Among 12 films that contain cadmium we look for a crystal whose electron affinity is 3.71 eV to within 0.04 eV. Each candidate is calculated separately with PBE, using Quantum ESPRESSO. Earlier calculations give the following values of band gap for the candidates.

```
candidate         crystal structure                     film  band gap (eV)
CdHgS2(100)                  Pmn2_1                    8.5 Å          1.313
CdTe(110)               zinc blende                    4.7 Å          1.917
Cd7Se2S5(110)                     –  15 Å, Se at the surface          1.221
Zn2CdO3(100)                     C2                   10.2 Å          0.737
ZnCdHgS3(11-20)                P3m1                    6.1 Å          1.547
Cd2SeS(11-20)                  P3m1                    6.4 Å          1.814
ZnCd2Te3(11-20)                P3m1                    9.2 Å          1.452
Cd3TeS2(11-20)                P-3m1                    4.0 Å          2.013
Cd3TeSeS(100)                  Imm2                    8.9 Å          1.142
HfAl2CdO6(11-20)              P-3m1                    3.4 Å          2.834
CdHgTeS(11-20)                    –   8 Å, Te at the surface          0.715
Zn4CdTe4S(100)                 Imm2                    8.7 Å          1.720
```

For films that contain cadmium, earlier results suggest that a larger band gap usually comes with a smaller electron affinity, so the choice follows that trend.

1. For Zn2CdO3(100), chosen first, the result is 4.89 eV.
2. The value is too high. Moving to a larger band gap, we calculate Cd3TeS2(11-20), whose band gap is 2.013 eV, and obtain 3.72 eV.

Its result lies within the tolerance, so this is the crystal that was looked for.